For In2SeS (P-6m2), the biaxial strain in the (0001) plane giving a volume per atom of 28.52 Å³ within 0.05 Å³ is located with r2SCAN+D3(BJ) calculations in GPAW 26.7.0. Computations were restricted to -1, 0, +1 and +2 %.

The first run, at 0 %, gives 27.81 Å³. Because stretching a crystal usually gives it more volume, a value that is too low calls for +1 %. This gives 28.17 Å³. A straight line through the last two runs reaches the target at about +2.0 %. The nearest available setting, +2 %, gives 28.52 Å³. This is within tolerance of the target, and the search ends.